## Finding the pressure that gives CdF2 (fluorite) a chosen band gap

The aim is to find the pressure for which CdF2 (fluorite) has a band gap of 6.298 eV, with a tolerance of 0.010 eV. Each run is a calculation with GLLB-SC in GPAW 26.7.0. The structures used here are not relaxed with the same method. They were relaxed earlier with PBEsol. Keep in mind that runs exist for 0, 2.5, 5 and 10 GPa only.

A first calculation at 0 GPa yields 6.211 eV. The first run was made at an extreme setting, and the result was below the target. Only one side of the range is left to try. With 5 GPa the value is 6.331 eV. A linear estimate from the last two runs puts the target near 3.6 GPa. We use the closest available setting, 2.5 GPa, and get 6.300 eV. Since this is within the tolerance, the search is complete.

Here are all the runs from this section, in the order they were made.

\begin{tabular}{lr}
\hline
pressure (GPa) & band gap (eV) \\
\hline
0 & 6.211 \\
5 & 6.331 \\
2.5 & 6.300 \\
\hline
\end{tabular}